**Using the biaxial strain in the (001) plane to bring the maximum zone-centre phonon frequency without LO shift of Al2NiCu (P4/mmm) to a chosen value**

We wanted to find the biaxial strain in the (001) plane at which Al2NiCu (P4/mmm) had a maximum zone-centre phonon frequency without LO shift of 340.3 cm⁻¹, give or take 1.0 cm⁻¹. For that we ran PBE in VASP. Only the settings -2, -1, 0, +1 and +2 % are admissible for the calculations.

At 0 %, the starting point, the calculation gave 342.8 cm⁻¹. Since the result was too high and one run said nothing about the direction, the next run went at +1 %. It came out at 349.9 cm⁻¹. We had gone in the wrong direction, so we turned around and ran at -1 %, which gave 336.4 cm⁻¹. In the end no setting worked. The target of 340.3 cm⁻¹ lay between the results for -1 % and 0 %, which were neighbours, but neither result fell within the tolerance. The closer one was 0 %, with 342.8 cm⁻¹. A straight line between the two results reached the target at about -0.4 %.